You vary the biaxial strain in the plane normal to [001] for Mo (bcc) until its pressure comes to -10.2 GPa within 0.6 GPa. The calculations run in the unnamed code with LDA. Only the settings -3, -2.5, -2, -1.5, +0.5, +1, +1.5, +2, +2.5 and +3 % are available for runs.

Run one uses -2.5 % and returns 10.1 GPa. So far the result is too high. We know that stretching a crystal lowers the pressure in it. This tells us which side to search, and the next run uses +1.5 %, which gives -5.4 GPa. That step helps but falls short, so you go on to +2 %, which yields -7.0 GPa. Drawing a straight line through the last two results puts the target near +3.00 %. The run at +3 %, the nearest setting, gives -10.1 GPa. That meets the target within the tolerance. The search ends here, after four runs.